The search covers 11 crystals that contain bismuth and seeks a volume per atom of 12.1 Å³, within 0.8 Å³. Each step is one MACE-MPA-0 calculation in MACE 0.3.16. Already known for every candidate is its mean atomic mass:

```
candidate                  mean atomic mass (u)
ScBi (rock salt)                          127.0
NbPb2BiO6 (P4/mmm)                         81.2
GaBi (zinc blende)                        139.4
Al3BiO6 (R3)                               38.6
FeRuBi2O6 (R-3m)                           67.1
BaBiO3 (cubic perovskite)                  78.9
YBiH2O4 (Pm)                               45.5
AgAu3Bi4O8 (Imm2)                         103.9
LaAl2BiO6 (P-3m1)                          49.8
BaMgBiCl (P4/nmm)                         101.5
GeBiSbSe4 (I-4m2)                         102.8
```

Guide: among crystals that contain bismuth, earlier results link a higher mean atomic mass with a larger volume per atom in most cases.

BaBiO3 is calculated first and gives 17.3 Å³. Since the value is too high, the next candidate has a lower mean atomic mass: FeRuBi2O6, with 67.1 u. Result: 13.5 Å³. To lower the result, the next crystal has a lower mean atomic mass: LaAl2BiO6, 49.8 u, giving 13.4 Å³. The value exceeds the target, so the choice moves to a lower mean atomic mass. YBiH2O4 (45.5 u) gives 12.2 Å³. The search is over: this is the crystal sought. Total: four runs.